Goal: the pressure at which Cu3Pt (Cu3Au type) has a change in volume per atom of -3.047 %, within 0.200 %. Calculations with PBE in Quantum ESPRESSO. Only 3, 6, 9 and 12 GPa are available as settings.

The first setting, 3 GPa, gives -1.545 %. With the first run at an end of the range and its value too high, only one direction is left. Running 6 GPa gives -3.104 %. 6 GPa meets the target: -3.104 %, against -3.047 %, after two runs.